Search among films with (11-20) faces for a crystal with the wanted surface energy

This search goes through 13 films with (11-20) faces one at a time, calculating the surface energy with r2SCAN in the unnamed code, until one reaches 1.511 J/m² within 0.050 J/m². The mean nearest-neighbour distance of each candidate is known from earlier calculations:

| candidate | crystal structure | film | mean nearest-neighbour distance (Å) |
|---|---|---|---|
| MoC(11-20) | WC type | 7.3 Å | 2.112 |
| AlInO3(11-20) | R3c | 10.4 Å | 1.906 |
| ZnCdSe2(11-20) | P3m1 | 6.2 Å | 2.458 |
| SiSn2C(11-20) | R3m | 5.8 Å | 2.108 |
| In3P2N(11-20) | P3m1 | 7.9 Å | 2.318 |
| Zn5Te4Se(11-20) | R3m | 4.2 Å | 2.511 |
| Pb5Te3Se2(11-20) | R-3m | 8.9 Å | 2.962 |
| Al4SbAsP2(11-20) | R3m | 10.1 Å | 2.395 |
| CaSnO3(11-20) | R-3 | 5.5 Å | 2.054 |
| AlP(11-20) | wurtzite | 17.4 Å | 2.346 |
| Ga4SbAsP2(11-20) | R3m | 10.2 Å | 2.392 |
| GaInSb2(11-20) | P3m1 | 4.5 Å | 2.652 |
| Zn2BeSe2S(11-20) | P3m1 | 9.5 Å | 2.253 |

Previous results suggest that, for films with (11-20) faces, the surface energy is mostly lower where the mean nearest-neighbour distance is larger. Candidates are picked with this in mind. The first candidate is Pb5Te3Se2(11-20), and its surface energy comes out as 0.275 J/m². Below target, hence a candidate with a smaller mean nearest-neighbour distance: GaInSb2(11-20), with 2.652 Å, giving 0.361 J/m². The value falls short, so we pick In3P2N(11-20), with a smaller mean nearest-neighbour distance of 2.318 Å. Result: 0.549 J/m². Since that is too low, CaSnO3(11-20) is run next for its smaller mean nearest-neighbour distance (2.054 Å). It gives 1.253 J/m². By a linear estimate the target sits at a mean nearest-neighbour distance of about 1.957 Å, so the next candidate is AlInO3(11-20), with 1.906 Å, the nearest of those left. Result: 1.520 J/m². That is the one. Five runs in all.